**Finding the biaxial strain in the (001) plane that gives Ni2Pt2Si3Ge (Pm) a target mean nearest-neighbour distance**

We run VASP with PBEsol at several values of the biaxial strain in the (001) plane until the mean nearest-neighbour distance of Ni2Pt2Si3Ge (Pm) lies within 0.001 Å of 2.339 Å. We restrict the calculations to the settings -1.6, -0.8, 0, +0.8 and +1.6 %, since the setup admits no others.

We start at 0 % and obtain 2.332 Å.

The current value is too low. Since stretching a crystal usually moves its atoms apart, the search moves to +1.6 %, which gives 2.339 Å. This is close enough to the target of 2.339 Å, and the protocol ends after two runs.